# Selection of a crystal with a given substitution energy from a set of point defects in crystals that contain aluminium

Which of 11 point defects in crystals that contain aluminium has a substitution energy of 1.898 eV, to within 0.200 eV, is determined by calculating one candidate after another with SevenNet-0 in SevenNet. The candidates are listed below together with their distance to the site's neighbours, taken from earlier calculations.

```
candidate  crystal structure                                                               defect  mean distance to neighbours (Å)
AlIn                    R-3m                                           Si-doped, cell of 32 atoms                           3.0001
MgAl2O4                 Cmcm                                            H-doped, cell of 70 atoms                           2.0724
CdAl2O4               spinel                                           Tl-doped, cell of 28 atoms                           2.1822
Al3GaInN5                R3m                                           Pb-doped, cell of 40 atoms                           2.1869
LuScAl2O6              P-3m1                                            N-doped, cell of 30 atoms                           1.8936
GaAl3N4               Pmc2_1                                           Zn-doped, cell of 32 atoms                           2.0269
Al2AsP                 P-3m1                                           Ge-doped, cell of 48 atoms                           2.6986
AlGa2Sb3               I-4m2    Zn-doped, −1% biaxial strain in the (001) plane, cell of 30 atoms                           2.6583
AlGa2As3               I-4m2  Ge-doped, −1.2% biaxial strain in the (001) plane, cell of 30 atoms                           2.4960
Al2Ru                 P4/mmm                                           Ga-doped, cell of 24 atoms                           2.8101
Al2GaP3                 P3m1                                           Sn-doped, cell of 24 atoms                           2.5447
```

For point defects in crystals that contain aluminium, a larger distance to the site's neighbours has been found in earlier results to go mostly with a lower substitution energy, and the selection was guided accordingly.

The calculation for N-doped LuScAl2O6, chosen as the first candidate, gives 5.200 eV. With the result above the target, Ge-doped AlGa2As3 is selected next for its larger distance to the site's neighbours of 2.4960 Å. This yields 0.768 eV. Since the value is too low, the search moves to a smaller distance to the site's neighbours. For Tl-doped CdAl2O4, with 2.1822 Å, 1.810 eV is obtained. As this value lies within the tolerance of the target, the search among the crystals was concluded with this candidate.